At which biaxial strain in the (100) plane does the in-plane stress of Si4SnC5 (I-4m2) come to -6.88 GPa, within 1.00 GPa? Calculations with GFN1-xTB, run in tblite, are used to settle this. Runs are possible only at the following settings: -3, -1.5, +1.5 and +3 %.

The first run, at +3 %, gives 12.06 GPa. The latest result is too high. The next setting is taken from the side indicated by the fact that more stretching needs more tensile stress, so the search proceeds to -1.5 %, where the value is -6.92 GPa. With this, the target of -6.88 GPa is met within the tolerance, and no further runs are needed.